This section describes a search among 11 films that contain gallium for one whose ionisation energy equals 4.87 eV, within 0.10 eV. Each candidate is calculated individually with PBEsol in Quantum ESPRESSO.

The following table gives the mean nearest-neighbour distance of each candidate, taken from previous calculations.

```
candidate          crystal structure                     film  mean nearest-neighbour distance (Å)
GaSb(10-10)                 wurtzite                   14.9 Å                                2.622
Ga2O3(100)                         –  12 Å, Ga at the surface                                1.869
ScGaN2(100)                   Pmn2_1                   10.0 Å                                1.942
Al3Ga2P4N(010)                    Cm                    7.4 Å                                2.146
GaIn4SbAs4(11-20)                R3m                    8.6 Å                                2.588
GaInN2(11-20)                   P3m1                   10.1 Å                                1.961
Ga2In3SbAs4(100)                Imm2                    4.2 Å                                2.511
AlGaO3(110)                     C2/m                    5.8 Å                                1.802
Li2AlGaO4(010)                  C2/m                    7.1 Å                                1.896
GaP(110)                           –   10 Å, P at the surface                                2.336
Al2GaInO6(10-10)               P-3m1                    8.2 Å                                1.882
```

The selection of candidates is guided by earlier results for films that contain gallium, in which a larger mean nearest-neighbour distance mostly goes with a lower ionisation energy.

Starting with Al2GaInO6(10-10), the result obtained is 6.10 eV.

As the result is too high, a candidate with a larger mean nearest-neighbour distance is taken next. For GaP(110) (2.336 Å), the calculation gives 5.32 eV.

A straight line through the last two results places the target at a mean nearest-neighbour distance of about 2.598 Å. Of the remaining candidates, GaIn4SbAs4(11-20) comes closest, at 2.588 Å, and gives 4.84 eV.

This crystal meets the criterion, and no further candidates need to be examined.